The question is which of 12 crystals of space group Pm that contain cobalt reaches a volume per atom of 13.42 Å³ to within 0.20 Å³. Candidates are calculated one after another with PBEsol in VASP. The mean atomic mass of each candidate is already known and is listed below.

| candidate | mean atomic mass (u) |
|---|---|
| Fe9CoPdPt | 72 |
| Fe2Co2BC | 42 |
| Al2Co5Cu3 | 54 |
| CoCuSiGe | 56 |
| FeCoNi2B4 | 34 |
| MnCo2Pd5 | 88 |
| CoNi5Cu2 | 60 |
| MnCo2NiB4 | 34 |
| Al3CoNiCu | 44 |
| CoRuSi | 63 |
| CoRu3Si3Ge | 65 |
| Ti2NbAl5Co4 | 47 |

Earlier results for crystals of space group Pm that contain cobalt show that those with a higher mean atomic mass mostly have a larger volume per atom. This guides the choice of candidates.

The calculation of CoCuSiGe, as first candidate, yields 12.87 Å³.

The result falls short of the target. The next candidate therefore has a higher mean atomic mass: CoNi5Cu2 (60 u), which gives 10.59 Å³.

Deviation from the rule for CoNi5Cu2: result further from target. The mean atomic mass is not all that counts. Search continued. Since the value lies below the target, MnCo2Pd5 is chosen for its higher mean atomic mass of 88 u. Its result is 13.54 Å³.

That identifies the crystal in question, and the search stops here.